# Cs3Sb2Cl9 (P321): the pressure needed for a wanted band gap

Using LAK in VASP, I look for the pressure at which Cs3Sb2Cl9 (P321) reaches a band gap of 2.168 eV, within 0.020 eV. The crystal structures were relaxed beforehand with PBEsol. Runs are available at 0, 2, 4, 6 and 8 GPa and at no other settings.

Starting at 2 GPa, I get 2.470 eV.
This is too high. A single run does not tell me the direction, so I add a run at 6 GPa and get 2.210 eV.
The last step went the right way but not far enough, so I go on to 8 GPa. It gives 2.105 eV.
I found no setting that works. The target of 2.168 eV lies between the results for 6 GPa and 8 GPa, which are neighbours in the list, yet both miss the tolerance. Closest: 6 GPa, with 2.210 eV. Linear interpolation puts the target near 6.8 GPa.

For reference, I give the full list of runs in the order in which they were carried out.

| pressure (GPa) | band gap (eV) |
|---|---|
| 2 | 2.470 |
| 6 | 2.210 |
| 8 | 2.105 |